At which pressure does Sr2Ti2Se3O3 (Cmmm) reach a change in volume per atom of -4.5 %, within 0.2 %? We answer that by running PBE calculations in VASP 6.6.1. We can only run it at 1.5, 3, 4.5 and 6 GPa, so those are the settings to pick from.

First try: 6 GPa, which gives -5.8 %.

Too low on the first try, and that was at the end of the range, so there is nothing further in that direction. We go to 4.5 GPa, which comes out at -4.5 %. So we're within the tolerance, and that ends the search.